Which of 12 crystals of two elements has a mean nearest-neighbour distance of 2.725 Å, within 0.040 Å? We calculate the mean nearest-neighbour distance with HSE06 in the unnamed plane-wave code, one candidate after another. For all candidates, the mean atomic mass is known in advance, as the following table shows.

```
candidate            mean atomic mass (u)
Ag2Sn (Cmcm)                        111.5
SnO2 (Pbcn)                          50.2
PbTe (CsCl type)                    167.4
Ba3Cu (Cmmm)                        118.9
Al2Cu (I4/mcm)                       39.2
LiAu8 (I4/mmm)                      175.9
PdGe (NiAs type)                     89.5
HfSe (WC type)                      128.7
In2Rh (I4/mcm)                      110.8
Zr2S (P6_3/mmc)                      71.5
NbO2 (fluorite)                      41.6
Rb2O (antifluorite)                  62.3
```

Earlier results for crystals of two elements show that those with a higher mean atomic mass mostly have a larger mean nearest-neighbour distance. This guides the choice of candidates.

We begin with NbO2, which gives 2.140 Å. The value falls short of the target, so we move to In2Rh, whose mean atomic mass of 110.8 u is higher. It gives 2.747 Å. The result matches the target within the tolerance, which identifies this crystal as the one sought.